# Target film height for LaYTe6 (single layer): scan of biaxial strain in its plane

Which biaxial strain in its plane gives LaYTe6 (single layer) a film height of 9.019 Å within 0.010 Å? Runs with PBEsol in VASP answer this. Calculations can be run at 0, +0.75, +1.5 and +3 % and at no other settings.

At 0 % the value is 9.233 Å.

With the value from the extreme setting too high, the search moves inward to +0.75 %, which gives 9.180 Å.

By a straight line through the last two runs, the target lies at about +3.03 %. Run at +3 %, the nearest available: 9.025 Å.

The search is complete after three runs, as this result lies within tolerance.